Here we have 12 crystals that contain gallium. We want one whose maximum zone-centre phonon frequency without LO shift is 276.85 cm⁻¹, give or take 20.00 cm⁻¹. The runs use PBEsol in the unnamed plane-wave code, one candidate at a time. For each candidate, earlier calculations provide the bulk modulus. The following table collects them.

| candidate | structure | bulk modulus (GPa) |
|---|---|---|
| SrZn3Ga | I4mm | 59 |
| LaAlGa | P-6m2 | 69 |
| ZnGaAu | half-Heusler | 97 |
| YGaN2 | P4/mmm | 168 |
| GaMo2C | R3m | 214 |
| Y3GaO | Pm-3m | 93 |
| Ga5SbAs4 | Imm2 | 64 |
| Ga8As4P3N | R3m | 80 |
| YGaIn2O6 | P-6m2 | 156 |
| Ga5AsP4 | I-4 | 82 |
| AlGaBi2 | P3m1 | 43 |
| AlGaInP3 | Cm | 79 |

Earlier results for crystals that contain gallium show a pattern. Those with a higher bulk modulus mostly have a higher maximum zone-centre phonon frequency without LO shift. We use this to choose the next candidate.

We start with YGaN2. The result is 553.67 cm⁻¹. Too high. We need a lower bulk modulus, so we take Ga5AsP4 (82 GPa). It gives 381.92 cm⁻¹. This lies above the target. So we move to a lower bulk modulus. AlGaBi2 has 43 GPa and gives 283.32 cm⁻¹. This is the crystal we want. It took three runs to find it.